Searching chlorine-doped crystals that contain selenium for a target change in volume per atom

Target: a change in volume per atom of 0.45 %, within 0.06 %, among 14 chlorine-doped crystals that contain selenium. Candidates were calculated one by one with PBE+D3(BJ) in GPAW.

Earlier calculations give the distance to the site's neighbours of each candidate:

| candidate | crystal structure | defect | mean distance to neighbours (Å) |
|---|---|---|---|
| Al4TeSeS2 | P3m1 | Cl-doped, cell of 32 atoms | 2.627 |
| GaSe | P6_3/mmc | Cl-doped, +2.4% biaxial strain in the (0001) plane, cell of 32 atoms | 2.614 |
| GaInSeS | P3m1 | Cl-doped, cell of 32 atoms | 2.723 |
| TaMoSe4 | P-6m2 | Cl-doped, cell of 24 atoms | 2.558 |
| WTeSe | P6_3mc | Cl-doped, cell of 24 atoms | 2.505 |
| Hf2TiSe3S3 | P3m1 | Cl-doped, cell of 36 atoms | 2.591 |
| Ga2In2TeSe3 | P3m1 | Cl-doped, cell of 32 atoms | 2.718 |
| BiSe | P-3m1 | Cl-doped, cell of 36 atoms | 2.960 |
| Ga8Se5S3 | Cm | Cl-doped, cell of 32 atoms | 2.596 |
| Mo2Se3S | Pmn2_1 | Cl-doped, cell of 24 atoms | 2.498 |
| ZrHf3Se4S4 | P3m1 | Cl-doped, cell of 36 atoms | 2.687 |
| MoSeS | C2/m | Cl-doped, cell of 24 atoms | 2.489 |
| W3MoSe4S4 | P-6m2 | Cl-doped, cell of 36 atoms | 2.478 |
| Zr2SeS3 | P3m1 | Cl-doped, cell of 24 atoms | 2.671 |

For chlorine-doped crystals that contain selenium, earlier results show that a larger distance to the site's neighbours mostly goes with a larger change in volume per atom. The choice of candidate follows this.

First up is Cl-doped Ga8Se5S3: its change in volume per atom comes out at 0.97 %. That is too high, so next is a crystal with a smaller distance to the site's neighbours: Cl-doped W3MoSe4S4, at 2.478 Å. It gives −0.63 %. A linear estimate from the last two points suggests a distance to the site's neighbours near 2.558 Å. The closest remaining candidate is Cl-doped TaMoSe4, at 2.558 Å, giving −0.52 %. The result is below the target, so we moved to Cl-doped Hf2TiSe3S3, whose distance to the site's neighbours is larger at 2.591 Å. It gives 0.67 %. The closest result was 0.67 %, obtained for Cl-doped Hf2TiSe3S3. That is not close enough, as the results and the guiding rule indicate a distance to the site's neighbours between 2.558 Å and 2.591 Å, and no candidate left untried lies in that range. The search therefore closes without a result.